Target: an ionisation energy of 5.10 eV for SiGe (wurtzite), within 0.03 eV, to be reached by adjusting the thickness of a hydrogen-capped film with (11-20) faces. Runs use HSE06@PBE in GPAW. Geometries come from an earlier relaxation with r2SCAN. The settings open to us are limited to 5.9, 7.9, 9.9 and 11.9 Å.

First run at 11.9 Å gives 4.79 eV. Since the first run was at the end of the range and already came out too low, the search can move in one direction only. 9.9 Å gives 4.92 eV.

Right direction, but too short a step. Going further, to 5.9 Å, gives 5.45 eV. The target lies between the results at 5.9 Å and 9.9 Å, so the next run is at 7.9 Å, between them. It gives 5.10 eV. This is within the tolerance, so the search ends.